## Mean nearest-neighbour distance of Ta (bcc) as a function of biaxial strain in the (001) plane

This entry determines the biaxial strain in the (001) plane at which Ta (bcc) attains a mean nearest-neighbour distance of 2.882 Å, within a tolerance of 0.001 Å. The calculations use spline MEAM and were run in LAMMPS. Calculations can be performed only at the following settings: -0.5, 0, +0.5 and +1 %.

The initial run is made at 0 %. It gives 2.878 Å. The value obtained so far is too low. Since stretching a crystal usually moves its atoms apart, the next run is made at +1 %, which gives 2.886 Å.

Drawing a straight line through the two most recent results, one expects the target at roughly +0.50 %. At +0.5 %, the nearest setting to this, the value is 2.882 Å. It agrees with the target of 2.882 Å within the tolerance, which concludes the search.